### Search over biaxial strain in the (001) plane for a wanted density of Si (diamond)

Calculations with PBEsol in VASP 6.6.1 were used to find the biaxial strain in the (001) plane at which Si (diamond) has a density of 2.35 g/cm³, within 0.01 g/cm³. Runs can only be carried out at the following settings: -3, -2, -1 and 0 %.

At 0 %, the first run gave 2.32 g/cm³. It is known that stretching a crystal usually lowers its density. With the current value too low, the search was therefore moved to -2 %, where 2.38 g/cm³ was found. From a straight line through the last two runs, the target is expected at about -1.0 %. The closest available setting is -1 %, and it gave 2.35 g/cm³. This lies within the tolerance, and the search was stopped after three runs.